Among 12 crystals that contain silicon, a crystal with a formation energy of -2.40 eV/atom (tolerance 0.10 eV/atom) was sought. Each candidate was calculated in turn with PBEsol in Quantum ESPRESSO 7.5. Values of mean nearest-neighbour distance for all candidates, taken from previous calculations, were as follows.

```json
[
  {"candidate": "LaTaSi2O8 (I-4m2)", "mean nearest-neighbour distance (Å)": 1.740},
  {"candidate": "TiTaSiGe (Pmm2)", "mean nearest-neighbour distance (Å)": 2.578},
  {"candidate": "Si5PbC6 (P3m1)", "mean nearest-neighbour distance (Å)": 1.902},
  {"candidate": "FeRuSi4 (R-3m)", "mean nearest-neighbour distance (Å)": 2.317},
  {"candidate": "MnPdSi (P-62m)", "mean nearest-neighbour distance (Å)": 2.399},
  {"candidate": "HfTaSi (Ima2)", "mean nearest-neighbour distance (Å)": 2.638},
  {"candidate": "ZrSi2GeO8 (I-42m)", "mean nearest-neighbour distance (Å)": 1.766},
  {"candidate": "Cu2HgSiTe4 (I-42m)", "mean nearest-neighbour distance (Å)": 2.585},
  {"candidate": "Hf2Ni2Si3Ge (Pm)", "mean nearest-neighbour distance (Å)": 2.435},
  {"candidate": "Al2SiO5 (C2/c)", "mean nearest-neighbour distance (Å)": 1.785},
  {"candidate": "Mg2TiSiO6 (R3)", "mean nearest-neighbour distance (Å)": 1.854},
  {"candidate": "W2MoSi3Ge3 (I4mm)", "mean nearest-neighbour distance (Å)": 2.611}
]
```

The choice was guided by earlier results for crystals that contain silicon, among which a larger mean nearest-neighbour distance mostly went with a higher formation energy.

1. The search started with FeRuSi4, which gave -0.36 eV/atom.
2. Too high. The next candidate, ZrSi2GeO8, had a smaller mean nearest-neighbour distance (1.766 Å) and gave -2.40 eV/atom.

This crystal fulfilled the target, -2.40 eV/atom, and the search ended after two runs.